For Cd5SeS4 (Imm2), the share of Cd replaced by Zn is sought at which the formation energy comes to -0.79 eV/atom within 0.01 eV/atom. The runs use PBE in SIESTA. Calculations are available only at the following settings: 0, 20, 60, 80 and 100 %.

Starting at 20 %, the value comes out as -0.68 eV/atom. A second run is needed to find the direction, since the value is too high. At 60 % it gives -0.73 eV/atom.

The change was in the right direction but too small. Going on to 100 % gives -0.79 eV/atom. This is within the tolerance, which ends the search after three runs.